Selecting among mercury-doped crystals by substitution energy

The aim is to find, among 15 mercury-doped crystals, one whose substitution energy equals 11.13 eV within 0.08 eV. Candidates are calculated one at a time with PBEsol, using the unnamed plane-wave code. The following table lists the change in volume per atom of the candidates, taken from earlier calculations.

| candidate | crystal structure | defect | change in volume (%) |
|---|---|---|---|
| GaAlSb2 | I-42d | Hg-doped, cell of 40 atoms | 0.6 |
| Ba3Zn2Au2P4 | P-3m1 | Hg-doped, cell of 44 atoms | 0.7 |
| Sr2InPd2 | C2/c | Hg-doped, cell of 30 atoms | -0.3 |
| BeCdGe2P4 | I-4 | Hg-doped, cell of 40 atoms | 0.0 |
| TaAl3 | I4/mmm | Hg-doped, cell of 36 atoms | 1.2 |
| InAg2BiS4 | Pmn2_1 | Hg-doped, cell of 32 atoms | -0.8 |
| Al6GaP7 | Cm | Hg-doped, cell of 42 atoms | 0.8 |
| AlAgTe2 | I-42d | Hg-doped, cell of 32 atoms | 0.9 |
| ZnCdSi2As4 | I-4 | Hg-doped, cell of 64 atoms | 0.7 |
| MnAlGe | P4/nmm | Hg-doped, cell of 24 atoms | 1.9 |
| Ga4FeCo3 | P4/mmm | Hg-doped, cell of 32 atoms | 3.4 |
| Al2In5P7 | R3m | Hg-doped, cell of 42 atoms | 0.7 |
| ZnCdTe2 | P3m1 | Hg-doped, cell of 48 atoms | 0.1 |
| Ga3AlAs4 | P-4m2 | Hg-doped, +1% biaxial strain in the (001) plane, cell of 32 atoms | 1.2 |
| K2NaAlF6 | Fm-3m | Hg-doped, cell of 40 atoms | 5.9 |

The choice of candidates follows a trend from earlier results for mercury-doped crystals: a larger change in volume per atom mostly comes with a higher substitution energy.

The first candidate is Hg-doped Ba3Zn2Au2P4, with a calculated substitution energy of 0.46 eV.

This is below the target, so a crystal with a larger change in volume per atom is next: Hg-doped K2NaAlF6, with 5.9 %. It gives 11.09 eV.

With a result matching 11.13 eV, this crystal is the one sought, identified after two runs.